Adjusting biaxial strain in the (001) plane to reach a set volume per atom for V4Pd5Pt3 (C2)

Runs with PBEsol in GPAW are used to locate the biaxial strain in the (001) plane at which the volume per atom of V4Pd5Pt3 (C2) equals 14.402 Å³, within 0.030 Å³. Available settings for the runs: 0, +1.5, +3 and +4.5 %. No other values can be run.

Initial setting 0 %. Result: 14.011 Å³. With the value too low, +3 % is taken next, since stretching a crystal usually gives it more volume. Obtained: 14.400 Å³. The target was 14.402 Å³, and this result is within tolerance. Done.